Search among crystals that contain beryllium for a crystal with a set density

It is to be found which of 11 crystals that contain beryllium reaches a density of 8.8 g/cm³ to within 0.2 g/cm³. For this, MACE-MPA-0 calculations in MACE 0.3.16 are run on one candidate at a time.

The mean atomic mass of each candidate is already known and is listed below.

| candidate | structure | mean atomic mass (u) |
|---|---|---|
| BeCuS2 | P-4m2 | 34.17 |
| BeCo | CsCl type | 33.97 |
| Zn2BeS3 | P3m1 | 39.33 |
| BeAl2Ni3 | Cmmm | 39.84 |
| BeAu4O6 | R-3m | 81.17 |
| MgBe4Au3 | R3 | 81.41 |
| BaBe2Sb2 | I4/mmm | 79.77 |
| Y2Be3As4 | P-6m2 | 56.06 |
| BeAlGaO4 | P2_1/m | 24.24 |
| BeCN2 | I-42d | 12.26 |
| BeAl2O4 | P2_1/m | 18.14 |

Earlier results for crystals that contain beryllium show that those with a higher mean atomic mass mostly have a higher density. This trend is used to guide the choice of candidates.

1. A first calculation was made for Y2Be3As4, giving 4.2 g/cm³.
2. To bring the result up, a candidate with a higher mean atomic mass is needed. The next calculation is for MgBe4Au3, with a mean atomic mass of 81.41 u, and gives 10.3 g/cm³.
3. According to a straight line through the last two results, a mean atomic mass of about 75.18 u is needed. The nearest remaining candidate, BaBe2Sb2 (79.77 u), gave 5.4 g/cm³.
4. The value is too low. The search moves to a higher mean atomic mass. For BeAu4O6, with 81.17 u, the result is 8.9 g/cm³.

This crystal is therefore taken to be the one sought, and the search is concluded after four runs.